Finding the biaxial strain in the (001) plane that gives IrMoO5 (Amm2) the wanted density

At what biaxial strain in the (001) plane does the density of IrMoO5 (Amm2) come to 6.1 g/cm³, within 0.1 g/cm³? This is settled by calculations with the unnamed code using PBE. Because runs can be performed only at 0, +1.5, +3 and +4.5 %, the discussion that follows is confined to these settings.

The opening run is made at +3 % and returns 6.3 g/cm³. The result so far was too high, and since stretching a crystal usually lowers its density, the next run used +4.5 %, which gave 6.1 g/cm³. The result is therefore close enough to the target, and the search concluded after two runs.